The task is to find the strain along [11-20] under uniaxial stress at which the density of AlGa2N3 (P3m1) reaches 5.29 g/cm³, to within 0.01 g/cm³. Calculations with LDA in the unnamed plane-wave code are used to answer it. Calculations can only be run at the following settings: -2.4, -1.2, 0, +1.2 and +2.4 %.

At -2.4 % the result is 5.42 g/cm³. The result stands too high, and stretching a crystal usually lowers its density. On that basis -1.2 % is chosen next and gives 5.38 g/cm³.

The last two runs, joined by a straight line, point to about +1.5 %. The run at +1.2 %, the nearest available, gives 5.32 g/cm³. On a linear estimate the target lies at roughly +2.4 %, so the next run was at +2.4 %. It gives 5.29 g/cm³. The value falls within tolerance, which concludes the search after four runs.